**The biaxial strain in the (100) plane at which Mg2AlCuSe4 (I-42m) reaches a target density**

Which biaxial strain in the (100) plane yields a density of 3.96 g/cm³ (within 0.01 g/cm³) for Mg2AlCuSe4 (I-42m)? We answer with PET-OMAD-S calculations in UPET. Only -3, -1.5, 0, +1.5 and +3 % are available as settings for the runs.

At 0 %, the first calculation yields 4.00 g/cm³.

The current result is too high. We use the fact that stretching a crystal usually lowers its density and choose +1.5 % as the next setting. This run gives 3.96 g/cm³. This matches the target 3.96 g/cm³ within the tolerance, so no further run is needed. The search uses two runs.